Goal: find a crystal among 9 crystals of space group P-6m2 that contain oxygen with a net spin moment per atom of 0.19 μB ± 0.02 μB. Each candidate gets its own PBEsol run in the unnamed plane-wave code.

The table lists the volume per atom of each candidate, known from previous calculations.

```
candidate,volume per atom (Å³)
Y2MnFeO6,12.2
MgCuO2,10.8
In2CuSnO6,12.5
Y2MnNiO6,12.0
Y2MnCrO6,12.2
Y2CoNiO6,11.8
Y2MnCoO6,12.0
Y2AlCoO6,11.7
Y2CrCoO6,12.0
```

The choice leans on earlier results for crystals of space group P-6m2 that contain oxygen, where a larger volume per atom has mostly meant a larger net spin moment per atom. Candidate 1 is Y2CrCoO6, with a net spin moment per atom of 0.46 μB. Too high. Going to a smaller volume per atom, I picked Y2AlCoO6 (11.7 Å³), which gives 0.19 μB. Done. Y2AlCoO6 comes out at 0.19 μB, within range of 0.19 μB. That took two runs.